The question was which of 9 crystals that contain magnesium had a band gap of 5.807 eV, within 0.200 eV. We calculated the band gap one candidate at a time, with PBE+D3(BJ) in CP2K. The crystal structures had been relaxed with PBEsol before these calculations.

For each candidate, the mean atomic mass was known in advance. The table gives it.

```json
[
  {"candidate": "MgZnCdTe3", "structure": "P3m1", "mean atomic mass (u)": 97.5},
  {"candidate": "Mg2Zn2Te3S", "structure": "Pm", "mean atomic mass (u)": 74.3},
  {"candidate": "MgSiO3", "structure": "R-3", "mean atomic mass (u)": 20.1},
  {"candidate": "SrMgF4", "structure": "P4/mmm", "mean atomic mass (u)": 31.3},
  {"candidate": "Mg3CdH6F2", "structure": "Amm2", "mean atomic mass (u)": 19.1},
  {"candidate": "Mg6GaSb", "structure": "Pmm2", "mean atomic mass (u)": 42.2},
  {"candidate": "MgCd3O4", "structure": "Amm2", "mean atomic mass (u)": 53.2},
  {"candidate": "BaMg2Tl", "structure": "Heusler", "mean atomic mass (u)": 97.6},
  {"candidate": "MgZn3CdS5", "structure": "R3m", "mean atomic mass (u)": 49.3}
]
```

For crystals that contain magnesium, earlier data linked mean atomic mass and band gap. A higher mean atomic mass mostly came with a smaller band gap. That guided which candidate we tried.

The search began with BaMg2Tl, which gave 0.000 eV.

The value fell short, so we moved to a lower mean atomic mass. MgSiO3, at 20.1 u, gave 6.004 eV.

The crystal matched the target. We stopped here.